At what strain along [001] under uniaxial stress does the mean nearest-neighbour distance of Fe2Co2Ni3Pt (P4mm) reach 2.5116 Å, within 0.0006 Å? To be settled by MACE-MPA-0 calculations in MACE. We are restricted to -3, -2, -1 and 0 %. Any other setting cannot be run.

At 0 % the result is 2.5238 Å. The result is too high, and stretching a crystal usually moves its atoms apart. Moved to -1 % accordingly, which gives 2.5198 Å. From a linear estimate the target lies at about -3.0 %. The run at -3 %, as near as is available, gives 2.5116 Å. That meets the target of 2.5116 Å within tolerance. No further runs needed.